## Setting the share of Br replaced by Cl so that CsSnBr3 (Pnma) has the required mean nearest-neighbour distance

Problem: at which share of Br replaced by Cl does the mean nearest-neighbour distance of CsSnBr3 (Pnma) reach 2.847 Å, to within 0.001 Å? This is answered by calculations with r2SCAN in the unnamed code. The runs are restricted to 0, 16.7, 58.3, 91.7 and 100 %, and no other settings are available.

A first calculation at 0 % yields 3.018 Å. The first run, at the outermost setting, gave a value that is too high. With that, the search can only move in one direction. Next comes 58.3 %, with a result of 2.902 Å. Linearly, the target would lie at about 85.9 %. The closest setting available is 91.7 %. It gives 2.849 Å. Right direction, but not far enough. The next run, at 100 %, gives 2.843 Å. So no available setting reaches 2.847 Å within the tolerance: 91.7 % and 100 % are neighbours whose results lie on either side of it. We settle on 91.7 %, the closer of the two, with 2.849 Å. By linear interpolation the target corresponds to about 94.5 %.

All the runs mentioned so far are given in the table below, in the order of calculation.

```
share replaced (%)  mean nearest-neighbour distance (Å)
0                                                 3.018
58.3                                              2.902
91.7                                              2.849
100                                               2.843
```